### Choosing one of the crystals with the hcp structure by its Grüneisen parameter

In this part I wanted to find out which of 10 crystals with the hcp structure has a Grüneisen parameter of 1.46, within 0.06. I calculated the Grüneisen parameter for one candidate at a time with PBEsol in Quantum ESPRESSO 7.5. The following table shows the bulk modulus of the candidates, as known from earlier calculations.

\begin{tabular}{lr}
\hline
candidate & bulk modulus (GPa) \\
\hline
Os & 434.6 \\
Ru & 349.2 \\
Ti & 119.9 \\
Na & 7.8 \\
Ba & 8.7 \\
Y & 42.8 \\
Sc & 57.5 \\
Pd & 203.5 \\
Re & 393.7 \\
Be & 125.4 \\
\hline
\end{tabular}

Among crystals with the hcp structure, a higher bulk modulus mostly goes with a larger Grüneisen parameter, according to earlier results. This helped me decide which candidate to try.

I began the search with Sc and obtained 0.88.

To bring the result up, I went to Pd, which has a higher bulk modulus (203.5 GPa). Its result was 2.29.

From a linear estimate based on the last two results, the target should lie near a bulk modulus of 117.6 GPa. The closest remaining candidate was Ti, at 119.9 GPa, which gave 1.09.

I drew a straight line through my last two results, which reaches the target at a bulk modulus of roughly 145.7 GPa. I therefore chose Be, whose bulk modulus is 125.4 GPa, and got 1.14.

In the end, the search gave no crystal in the range I needed. My results and the search rule placed the wanted bulk modulus between 125.4 GPa and 203.5 GPa, and none of the candidates still open to me has a value there. The nearest result I obtained belongs to Be, with 1.14.